# The formation energy of crystals that contain molybdenum and the choice of a candidate

Which of 10 crystals that contain molybdenum has a formation energy of -0.30 eV/atom, within 0.03 eV/atom? The formation energy is calculated with PBE in GPAW 26.7.0 for one candidate at a time. The search can draw on the mean atomic mass of each candidate, already known and given in the table below.

| candidate | mean atomic mass (u) |
|---|---|
| SrMoSnO6 (P312) | 44 |
| AlMo6Si (Pm-3) | 79 |
| RuMoTe2Se2 (P2/m) | 102 |
| VMoN2 (P6_3/mmc) | 44 |
| TaNiWMo (F-43m) | 130 |
| W5MoN6 (Pmm2) | 92 |
| TiMoN2 (R-3m) | 43 |
| TiAl4Mo (P2/m) | 42 |
| TiNb2MoN4 (P-3m1) | 48 |
| AlIrMo6 (Pm-3) | 99 |

Among crystals that contain molybdenum, a higher mean atomic mass has mostly gone together with a higher formation energy in earlier results, and the choice of candidates follows this trend.

VMoN2 is taken first, with a result of -0.77 eV/atom. Too low a result calls for a higher mean atomic mass. The choice falls on AlMo6Si, whose mean atomic mass is 79 u, and it gives -0.28 eV/atom. With this result the search is complete after two runs, and this crystal is the one sought.